We search 13 crystals that contain platinum for one with a density of 8.04 g/cm³ to within 0.30 g/cm³, running PET-MAD-S 1.6 calculations in UPET one candidate at a time. Here are the candidates together with their known mean atomic mass.

| candidate | mean atomic mass (u) |
|---|---|
| BaAlPt (P-6m2) | 119.8 |
| Pt3Rh (Cu3Au type) | 172.0 |
| PtIrSi2 (Pmc2_1) | 110.9 |
| Na2PtSi2 (P-3m1) | 59.4 |
| BaPtSi (P2_13) | 120.2 |
| Al4CuPt (Cmmm) | 61.1 |
| Cs2PtI3F3 (Fmm2) | 99.8 |
| ZnCuAgPt (Pmm2) | 108.0 |
| TiPtSi (half-Heusler) | 90.3 |
| PtBi2 (Pa-3) | 204.3 |
| TiAl2Pt (P3m1) | 74.2 |
| PdPt7Si7Ge (Pm) | 108.8 |
| Nb6PtRh (P4/mmm) | 106.9 |

Earlier results for crystals that contain platinum show that those with a higher mean atomic mass mostly have a higher density. We use this to guide the choice. The search begins with Al4CuPt, which gives 6.10 g/cm³. The value falls short, so we look for a higher mean atomic mass. TiPtSi has 90.3 u and gives 8.92 g/cm³. From a straight line through the last two points, the target should sit at a mean atomic mass of about 81.2 u. TiAl2Pt, at 74.2 u, is the closest one left and gives 7.89 g/cm³. With this result within the tolerance, we have found our crystal after three runs in total.